At which share of Cd replaced by Mg does the lattice parameter a of Cd4HgSe4S (R3m) reach 7.3320 Å, within 0.0070 Å? I answered this with PET-OMAD-S calculations in UPET. I have 0, 37.5, 50, 75 and 100 % to choose from when setting up runs, and nothing in between.

I began with 0 % and got 7.3989 Å. The next run uses 37.5 % and gives 7.3366 Å. I chose it because the first run, made at the extreme setting, gave a result that was too high, so only settings on one side were left. The target of 7.3320 Å is met within the tolerance, and the search stops.